Finding a crystal with a given electron affinity among films with (110) faces

This page records a search among 16 films with (110) faces for an electron affinity of 1.21 eV, with a tolerance of 0.10 eV. Each candidate is calculated in turn with PBE+D3(BJ) in Quantum ESPRESSO 7.5. The geometries used here come from an earlier relaxation with PBEsol. The band gap of each candidate is already known from earlier calculations and is listed below.

```
candidate     crystal structure                     film  band gap (eV)
In2SbAs(110)                  –   9 Å, Sb at the surface            0.6
BAs(110)            zinc blende                   10.1 Å            0.4
AgCl(110)                     –  10 Å, Ag at the surface            0.9
CsI(110)              rock salt                   13.5 Å            3.5
GaN(110)            zinc blende                   11.1 Å            1.6
InSb(110)           zinc blende                   13.9 Å            0.6
BaS(110)              rock salt                   11.2 Å            1.6
CdTe(110)           zinc blende                   11.4 Å            1.4
RbH(110)              rock salt                   12.6 Å            2.3
SrCaSbI(110)             P4/mmm                   13.2 Å            0.4
RbCl(110)             CsCl type                   11.0 Å            4.3
InAs(110)                     –   9 Å, As at the surface            0.9
ZnSe2(110)                 Pa-3                    8.8 Å            0.9
CdSe(110)           zinc blende                   12.9 Å            1.2
AlCuSe2(110)              I-42d                    7.9 Å            1.4
AlCuTe2(110)              I-42d                    4.2 Å            1.7
```

Among films with (110) faces, a larger band gap has mostly gone with a smaller electron affinity in earlier results. We use this to choose the next candidate.

1. We start with AgCl(110), which gives 4.52 eV.
2. The result is too high. Choosing a larger band gap, we take CsI(110), whose band gap is 3.5 eV, and get 1.60 eV.
3. This is above the target, so we move to a crystal with a larger band gap, namely RbCl(110) (4.3 eV), which gives 1.16 eV.

That matches the target of 1.21 eV, and the search stops after three runs.